# Target electron affinity for ZnTe (zinc blende) and the thickness of a film with (110) faces that yields it

This entry searches for the thickness of a film with (110) faces at which ZnTe (zinc blende) has an electron affinity of 3.585 eV, within 0.030 eV. All runs use PBEsol in GPAW. Before these calculations, all structures had been relaxed with PBE. Runs are available only at 4.4, 8.7, 13.1 and 17.5 Å.

Run 1 at 13.1 Å gives 3.751 eV. Too high. A second run at 17.5 Å shows which way to go. It gives 3.854 eV.

That step went the wrong way. The next run is at 4.4 Å instead. It gives 3.169 eV. The results at 4.4 Å and 13.1 Å bracket the target. The next run is at 8.7 Å, which lies between. Result: 3.578 eV. This is within the tolerance. The search ends.